This section traces a search for the biaxial strain in the (0001) plane at which the band gap of AlBiO3 (R3c) equals 4.12 eV, within 0.04 eV, based on HSE06@PBE calculations performed in GPAW 26.7.0. All calculations start from crystal structures that were first relaxed with PBEsol. No settings other than -3, -2, -1 and 0 % were considered in the runs.

We begin at 0 %, where the calculation yields 4.24 eV. A value that is too high at the very end of the range leaves only one direction open. The search accordingly moves to -1 %, where the result is 4.06 eV. The search ends without a suitable setting. The target, 4.12 eV, falls between the results for -1 % and 0 %, two adjacent settings, and neither lies within the tolerance. The nearer result is that of -1 %, at 4.06 eV. Interpolating linearly between them suggests the target would be reached near -0.7 %.